Here is how I found the pressure at which ZnSiN2 (R3m) has a minimum direct gap of 1.1 eV, to within 0.1 eV. All runs were done with PBEsol in the unnamed plane-wave code. The settings open to us are 0, 5, 10 and 15 GPa, and no other values can be run.

The first setting was 0 GPa, with a result of 0.7 eV. Since the starting run sat at the extreme end of the range and its result was already too low, the search could only move the other way. I tried 5 GPa next and got 0.8 eV.

This was in the right direction but still short, so I continued to 10 GPa and got 0.9 eV. That step went the right way but not far enough, so I went further on to 15 GPa, which gave 1.1 eV. Since this lies within the tolerance, the search was complete after four runs.